## Searching crystals that contain selenium for one with a wanted elastic constant C33

I looked for a crystal with an elastic constant C33 of 92 GPa, within 5 GPa, among 13 crystals that contain selenium, working through them one at a time with PET-OMat-S in UPET. From earlier calculations, the mean nearest-neighbour distance of each candidate is already known, as the table below shows.

```
candidate,mean nearest-neighbour distance (Å)
Zn2HgTe2Se (I-4m2),2.6411
Zn4BeSe5 (I-4m2),2.4221
Sn4SeS7 (R3m),2.6119
CoCu2PbSe4 (I-42m),2.4187
Zn3BeSeS3 (P3m1),2.3085
Mg4Cd4Se3S5 (R3m),2.5357
Zn6TeSe4S (P3m1),2.4684
Zn3Hg3SeS5 (P3m1),2.4272
MoSeO2 (P4/mmm),2.0580
MgCdSeS (P3m1),2.5264
Li3SbSe3 (R-3),2.6120
MnWSeS (P3m1),2.4725
Zn6Te3Se2S (P3m1),2.5056
```

For crystals that contain selenium, earlier results show the mean nearest-neighbour distance and elastic constant C33 mostly move in opposite directions: where the mean nearest-neighbour distance is larger, the elastic constant C33 is mostly lower. That guided the choice.

The search began with Zn3BeSeS3, at 150 GPa. To bring the value down, the next candidate needed a larger mean nearest-neighbour distance, so I took Zn6TeSe4S (2.4684 Å), which gave 104 GPa. From a straight line through the last two results I estimated a mean nearest-neighbour distance of about 2.5101 Å, and Zn6Te3Se2S, at 2.5056 Å, was the closest one still untried. Its result was 95 GPa. This is therefore the crystal the search was meant to find, reached after three runs.